### Search among crystals that contain gallium for a target minimum direct gap

Sought: a crystal among 13 crystals that contain gallium whose minimum direct gap is 1.6 eV, within 0.1 eV. The minimum direct gap is obtained with PBEsol+D3 in SIESTA 5.4.2, for one candidate at a time. The structures used here were obtained beforehand by relaxation with PBEsol.

For all candidates, the mean atomic mass is known beforehand. The values are listed below.

| candidate | structure | mean atomic mass (u) |
|---|---|---|
| AlGaAg2As2I2 | C2 | 90 |
| LiGa2AgS4 | I-42m | 48 |
| Ga5InAs6 | R3 | 76 |
| AlGaS3 | Cm | 39 |
| Al3Ga2InP6 | Cm | 43 |
| Al3Ga2SbAs4 | R3m | 64 |
| AlGa5As4P2 | R3 | 61 |
| Al2GaIn2P5 | R3m | 51 |
| AlGa2As2P | P3m1 | 58 |
| GaAlN2 | P-4m2 | 31 |
| GaInN2 | P3m1 | 53 |
| GaAlSb2 | P-4m2 | 85 |
| LaGaO3 | R-3c | 51 |

The choice was guided by earlier results for crystals that contain gallium, in which the minimum direct gap is mostly smaller where the mean atomic mass is higher.

The first candidate is GaAlN2, and its minimum direct gap comes out as 2.9 eV. A crystal with a higher mean atomic mass is required, as the last value is too high. GaInN2, whose mean atomic mass is 53 u, yields 0.3 eV. A straight line through the last two results puts the target at a mean atomic mass of about 42 u. Of the remaining candidates, Al3Ga2InP6 comes closest with 43 u, and it gives 1.6 eV. The target of 1.6 eV is matched within the tolerance by this crystal, and the search was closed after three runs.